### Searching among crystals that contain tin for a chosen maximum zone-centre phonon frequency without LO shift

The aim is to find which of 15 crystals that contain tin has a maximum zone-centre phonon frequency without LO shift of 785.3 cm⁻¹, within 30.0 cm⁻¹. The maximum zone-centre phonon frequency without LO shift is calculated with PBEsol in the unnamed plane-wave code, one candidate at a time. The mean nearest-neighbour distance of each candidate is already known from earlier calculations and is listed in the table below.

| candidate | structure | mean nearest-neighbour distance (Å) |
|---|---|---|
| Ni2AgSn | Heusler | 2.64 |
| InNiAuSn | P3m1 | 2.61 |
| InAg2Sn | P4/mmm | 3.05 |
| SnSe | rock salt | 2.97 |
| SrSnTe3 | P6_3/mmc | 3.14 |
| Ti3SnO8 | Immm | 1.96 |
| In7Au4Sn | P-43m | 2.83 |
| KLaSn2O6 | P4/mmm | 2.18 |
| ZnSnAsP | I2_12_12_1 | 2.43 |
| Si7SnC8 | Pm | 1.89 |
| Ca2SnO4 | Imma | 2.13 |
| In2Cu2SnSb | P-4m2 | 2.75 |
| Cd2SnS3 | P-3m1 | 2.74 |
| Au2PdSn3 | R-3c | 2.77 |
| CdSnPb2Se4 | R3m | 2.95 |

In earlier results for crystals that contain tin, candidates with a larger mean nearest-neighbour distance have mostly had a lower maximum zone-centre phonon frequency without LO shift. This is used here to narrow the choice.

Starting with Au2PdSn3, we obtain 180.8 cm⁻¹.

As the result falls short of the target, we turn to a crystal with a smaller mean nearest-neighbour distance, namely Si7SnC8 (1.89 Å), which yields 909.0 cm⁻¹.

A straight line through the last two results puts the target at a mean nearest-neighbour distance of about 2.04 Å. Of the candidates left, Ti3SnO8 (1.96 Å) comes nearest, and it gave 775.3 cm⁻¹.

This is the crystal the search was looking for, so no further candidates need to be checked.